# Finding a crystal of the right formation energy among crystals of three elements

We search 11 crystals of three elements for a formation energy of −2.516 eV/atom, within 0.090 eV/atom, calculating one candidate at a time with r2SCAN in VASP.

We begin from the mean nearest-neighbour distances obtained in earlier calculations, shown for each candidate in the table that follows.

```
candidate  structure  mean nearest-neighbour distance (Å)
NaTaO3          Amm2                                 2.08
Al4CO4        Cmc2_1                                 1.80
MgHF          P4/nmm                                 2.09
Cd2BiCl          R3m                                 2.82
TiNbCo4        F-43m                                 2.51
Al5GaN6        P-6m2                                 1.90
Ga4InSb5         R3m                                 2.67
Hf2Ti5N7        C2/m                                 2.14
Ba3NiO4       I4/mmm                                 2.21
HfSnS4          C2/c                                 2.47
Ti3NiSi4          Pm                                 2.42
```

To decide which candidate to try, we rely on earlier results for crystals of three elements, in which those with a larger mean nearest-neighbour distance mostly also have a higher formation energy.

For the first candidate, TiNbCo4, the calculation gives −0.140 eV/atom.

Since the result is above the target, we turn to a crystal with a smaller mean nearest-neighbour distance, namely Al5GaN6 (1.90 Å). It gives −1.374 eV/atom.

The value is too high. A smaller mean nearest-neighbour distance should help, so we take Al4CO4, whose mean nearest-neighbour distance is 1.80 Å, and obtain −2.575 eV/atom.

The search is thus finished after three runs, since this crystal is the one we set out to find.